## Finding the strain along [001] under uniaxial stress that gives SiGe3Pb2 (Cm) a target volume per atom

The question here is at which strain along [001] under uniaxial stress the volume per atom of SiGe3Pb2 (Cm) reaches 28.06 Å³, within 0.02 Å³, and we answer it with PBEsol calculations in GPAW 26.7.0. The calculations can only be carried out at 0, +1.2, +2.4 and +3.6 %, so the answer has to come from among these settings.

Starting from 0 %, the result is 27.71 Å³.

Our current value is too low. Physics points the way here: stretching a crystal usually gives it more volume. Following that, we moved to +2.4 % and obtained 27.94 Å³.

A linear estimate based on the last two runs suggests about +3.7 %, so the next run is at +3.6 %, which comes out at 28.06 Å³.

The result is within the tolerance, which completes the search after three runs.